C (diamond): setting the band gap by thickness of a hydrogen-capped film with (111) faces

We look for the thickness of a hydrogen-capped film with (111) faces that brings the band gap of C (diamond) to 2.850 eV (tolerance 0.010 eV), calculating with LDA in ABINIT. Structure relaxation was done earlier, with PBEsol. The calculations can be run at 4.1, 8.2, 12.3 and 16.4 Å and at no other settings.

A first run at 12.3 Å yields 2.788 eV. The result lies below the target. To find the direction, a second run at 4.1 Å follows, giving 3.020 eV. With the target between 4.1 Å and 12.3 Å, 8.2 Å is the next setting. The result is 2.854 eV. This meets the target of 2.850 eV within tolerance, and the search ends after three runs in total.